**Search for the strain along [0001] under uniaxial stress at which Al5CoAg2 (P-3m1) reaches a set volume per atom**

Using VASP 6.6.1 with PBE, I determine at which strain along [0001] under uniaxial stress the volume per atom of Al5CoAg2 (P-3m1) is 15.63 Å³, to within 0.01 Å³. My calculations are restricted to the settings -0.8, 0, +0.8 and +1.6 %, so I cannot evaluate any value in between.

The first run, at 0 %, gives 15.68 Å³. The result so far is too high. Since stretching a crystal usually gives it more volume, I move to -0.8 %, which gives 15.63 Å³. With this the target is met, and I close the search after two runs.